Screening crystals that contain magnesium for a target energy of the first bright exciton

Among 9 crystals that contain magnesium, one with an energy of the first bright exciton of 5.204 eV, within 0.090 eV, is sought. The energy of the first bright exciton is obtained with G0W0+BSE in VASP, one candidate per run. The calculations use geometries relaxed earlier with r2SCAN.

The table lists the refractive index at 589 nm with excitons of each candidate, taken from earlier calculations.

| candidate | structure | refractive index at 589 nm, with excitons |
|---|---|---|
| CaMgC2O6 | R-3 | 1.68 |
| MgO | rock salt | 1.75 |
| MgF2 | rutile | 1.38 |
| MgTa2O6 | C2/m | 1.99 |
| MgO | R-3m | 1.69 |
| MgV2O6 | C2/m | 2.07 |
| MgO | P4_2/mnm | 1.67 |
| Ca2MgO3 | P-3m1 | 1.87 |
| MgTiO3 | R3c | 2.11 |

The candidates are crystals that contain magnesium. For such crystals that contain magnesium, earlier results link a higher refractive index at 589 nm with excitons with a lower energy of the first bright exciton in most cases. The choice relies on this link.

For the first candidate, MgV2O6, the energy of the first bright exciton comes out as 2.938 eV. Since the value is below the target, a crystal with a lower refractive index at 589 nm with excitons is chosen next. This is MgO (rock salt) (1.75), which gives 7.338 eV. On a linear estimate, the target corresponds to a refractive index at 589 nm with excitons of about 1.91. Among the candidates not yet tried, Ca2MgO3 is closest with 1.87. Its result is 6.342 eV. Joining the two most recent results by a straight line indicates a refractive index at 589 nm with excitons of about 2.01. Among those left, MgTa2O6 (1.99) lies nearest and gives 5.268 eV. This is within the tolerance. The search ends after four runs with this crystal.